**Adjustment of biaxial strain in the (001) plane toward a set maximum zone-centre phonon frequency without LO shift for ZnPbO2 (P4/nmm)**

The aim was to find the biaxial strain in the (001) plane at which the maximum zone-centre phonon frequency without LO shift of ZnPbO2 (P4/nmm) reached 470.38 cm⁻¹, within 4.00 cm⁻¹. Calculations with PBEsol in VASP were used. Runs were possible only at 0, +1, +2 and +3 %.

Run 1 was made at 0 % and gave 546.20 cm⁻¹.

The search opened at an extreme setting. The value there exceeded the target, so the next run moved inward to +2 %, which yielded 494.68 cm⁻¹.

A linear estimate from the last two runs put the target near +2.9 %. The run at +3 %, the closest setting available, gave 467.63 cm⁻¹.

As this lay within the tolerance, the search stopped here, having used three runs.

For reference, each run is listed below in order of execution.

<table>
<tr><th>strain (%)</th><th>max. phonon at Γ, no LO shift (cm⁻¹)</th></tr>
<tr><td>0</td><td>546.20</td></tr>
<tr><td>2</td><td>494.68</td></tr>
<tr><td>3</td><td>467.63</td></tr>
</table>